To find at which pressure the lattice parameter c of Cs2NaInI6 (P4/mmm) comes to 11.81 Å, within 0.02 Å, we ran calculations with PET-MAD-S 1.6 in UPET 0.3.1. The available settings are limited to 0, 0.5, 1 and 1.5 GPa, and no runs are possible between or beyond them.

Starting at 0.5 GPa, the calculation gives 11.85 Å.

So far the result is too high. It is known that pressure usually shortens the lattice parameters, and this points to 1 GPa as the next setting. That run gives 11.74 Å. No available setting meets the tolerance. The target of 11.81 Å lies between the results for the neighbouring settings 0.5 GPa and 1 GPa, but neither result is close enough. The nearer one is 0.5 GPa, at 11.85 Å. A straight line between the two results reaches 11.81 Å at about 0.68 GPa.